We sought, among 13 crystals of space group P3m1, a crystal with a maximum zone-centre phonon frequency without LO shift of 396.6 cm⁻¹, within 20.0 cm⁻¹. The maximum zone-centre phonon frequency without LO shift was calculated for one candidate at a time with PET-OMAD-S in UPET.

The table below lists the candidates together with their mean atomic mass, which is known in advance.

```
candidate   mean atomic mass (u)
InB2Sb3                     83.6
Ga3InSb2N6                  54.3
AlIn3Sb3P                   96.0
SiSn2Pb                    118.2
NbSi3C4                     28.2
ZnCdHgTe3                  126.9
CdGeN2                      53.3
Nb2MoCN2                    53.6
TiTaNb2C2                   73.1
Ru2Mo2CN3                   56.0
ZrHfTiN3                    59.9
YAl3Ga2N6                   32.8
Al3Ga2BAs6                  56.7
```

Earlier results for crystals of space group P3m1 show that those with a higher mean atomic mass mostly have a lower maximum zone-centre phonon frequency without LO shift, and this trend was used to guide the choice of candidates. Starting with InB2Sb3, the calculated maximum zone-centre phonon frequency without LO shift is 609.2 cm⁻¹. This is too high, so a crystal with a higher mean atomic mass was chosen next: SiSn2Pb, with a mean atomic mass of 118.2 u. It gives 399.6 cm⁻¹. This crystal meets the requirement, and no further candidates were examined.